I ask at which biaxial strain in the (100) plane the Fermi velocity of NbRu2Mo (P4/mmm) reaches 4.685 ×10⁵ m/s, within 0.003 ×10⁵ m/s, and answer this with PBEsol calculations in CP2K. The settings available to me were -0.75, 0, +0.75 and +1.5 %, and I have no results in between.

At +0.75 %, the first calculation yields 4.653 ×10⁵ m/s. Since the result is too low and one run does not indicate the direction, I add a run at 0 %, which gives 4.686 ×10⁵ m/s. The result agrees with 4.685 ×10⁵ m/s within the tolerance, which concluded the search. In total I made two runs. An interpolation between the runs places exactly 4.685 ×10⁵ m/s near +0.023 %.